We look for the biaxial strain in the (001) plane that brings the volume per atom of Cd3SeS2 (P2/m) to 20.800 Å³, with a tolerance of 0.040 Å³. Each run uses PET-MAD-S 1.6 in UPET 0.3.1. You can run the calculation only at -2.4, -1.6, -0.8 and 0 %.

You start at -2.4 % and obtain 20.528 Å³. So far the result is too low. We know that stretching a crystal usually gives it more volume. This tells us which side to search, and the next run uses -0.8 %, which gives 20.913 Å³. A straight line through the last two runs reaches the target at about -1.27 %. The nearest available setting is -1.6 %, which gives 20.722 Å³. No setting reaches the target of 20.800 Å³. The neighbouring settings -1.6 % and -0.8 % give results on either side of it, but neither lies within the tolerance. The closer one is -1.6 %, with 20.722 Å³. A straight line between the two results crosses the target at about -1.27 %.